A target minimum direct gap among crystals of space group C2

Among 8 crystals of space group C2, we seek one with a minimum direct gap of 2.4 eV, allowing a deviation of 0.1 eV. Each candidate is calculated separately with PBE+D3, using CP2K. The following table lists the candidates together with their volume per atom, which earlier calculations had already provided.

```
candidate,volume per atom (Å³)
SiGeAs2Cl2,30.507
SiSe2,30.981
MgCdAs2O7,13.290
MgGeSn2N4,15.249
Hg3TeS2,26.790
Hg3SeS2,24.834
Si3SnO8,14.762
Si3CO8,11.530
```

In earlier results for crystals of space group C2, a smaller minimum direct gap mostly appears together with a larger volume per atom, and the search used this relation to decide which candidates to calculate. A first calculation, for Hg3SeS2, returns 0.8 eV. To bring the value up, the search turns to MgGeSn2N4, which has a smaller volume per atom of 15.249 Å³. Its result is 0.9 eV. That result is too low, so the next candidate is a crystal with a smaller volume per atom: MgCdAs2O7, whose volume per atom is 13.290 Å³. It gives 2.2 eV. Drawing a straight line through the two most recent results places the target near a volume per atom of 12.989 Å³. The nearest remaining candidate is Si3CO8 (11.530 Å³), which yields 6.3 eV. The search therefore closed without finding a suitable crystal. Both the rule that guided it and the values obtained so far suggest a volume per atom between 11.530 Å³ and 13.290 Å³, yet none of the candidates still untried lies within those bounds. The value for MgCdAs2O7, 2.2 eV, was the closest one reached.